I am searching 12 crystals that contain gallium for an effective hole mass of 1.512 mₑ, within 0.020 mₑ, calculating one candidate at a time with TPSS in VASP 6.6.1. Geometries: relaxed earlier with PBEsol, then kept fixed for these calculations.

I collected the band gap of the candidates from earlier calculations:

```
candidate,band gap (eV)
Y3Ga2InN6 (Cm),1.6
GaB3P4 (P-43m),0.4
Al3Ga2InP6 (P31m),1.6
Al4GaIn5P10 (Pm),1.3
GaAlAs2 (Cm),1.3
AlGa2In2P5 (Imm2),1.4
YAl2GaN4 (P-42m),1.8
GaAlP2 (P3m1),1.6
Al2GaIn2P5 (Cm),1.3
Ga4As3P (Pmm2),0.9
Al6Ga4InBSb12 (Cm),0.8
Sc2GaN3 (I4/mmm),0.4
```

I go by a trend among crystals that contain gallium: a larger band gap usually comes with a larger effective hole mass.

Starting with Ga4As3P, I get an effective hole mass of 0.149 mₑ. To bring the value up I chose YAl2GaN4, whose band gap of 1.8 eV is larger. Its result is 1.520 mₑ. This is within tolerance, so the search ends here after two runs.